**Search over biaxial strain in the (0001) plane for a chosen in-plane stress in TiS2 (CdI2 type)**

At which biaxial strain in the (0001) plane does the in-plane stress of TiS2 (CdI2 type) come to 2.60 GPa, within 0.50 GPa? Calculations with PBE+D3(BJ) in GPAW 26.7.0 are used to answer this. Calculations are available only at the following settings: -3, -1.5, +1.5 and +3 %.

At -3 %, the first run yields -5.63 GPa. Because more stretching needs more tensile stress, a value that is too low points the search towards -1.5 %, where the result is -2.71 GPa. The last two runs, joined by a straight line, point to about +1.2 %. The nearest setting that can be used is +1.5 %, giving 2.46 GPa. This is within the tolerance, and the search ends after three runs.